Selection of a crystal from films that contain lead by its electron affinity

Sought: a crystal among 8 films that contain lead whose electron affinity is 3.918 eV, within 0.030 eV. The electron affinity is obtained with PBEsol in GPAW 26.7.0, for one candidate at a time.

For each candidate, the band gap had already been calculated. These values are collected in the table below.

| candidate | crystal structure | film | band gap (eV) |
|---|---|---|---|
| PbTe(110) | rock salt | 11.5 Å | 0.22 |
| Pb3Te2Se(001) | Immm | 13.4 Å | 0.29 |
| SnPb2Se3(100) | I4/mmm | 8.6 Å | 0.65 |
| Pb3Se2C3O7(010) | – | 8 Å, Se at the surface | 1.72 |
| WPbO4(001) | I4_1/a | 11.9 Å | 2.86 |
| GeSnPbC(11-20) | P3m1 | 4.0 Å | 0.44 |
| SnPbTeSe(11-20) | R3m | 6.6 Å | 0.33 |
| PbBrF(100) | P4/nmm | 8.3 Å | 3.26 |

A trend known from earlier results for films that contain lead was used: a larger band gap mostly goes with a smaller electron affinity.

First, Pb3Te2Se(001) is calculated, giving an electron affinity of 4.295 eV. The last value lies above the target. Moving to a larger band gap, Pb3Se2C3O7(010) (1.72 eV) is calculated, and 3.421 eV is obtained. A straight line through the last two results puts the target at a band gap of about 0.91 eV. Of the remaining candidates, SnPb2Se3(100) comes closest with 0.65 eV, and it gives 3.899 eV. The target 3.918 eV is thereby met, so this crystal was taken as the one looked for.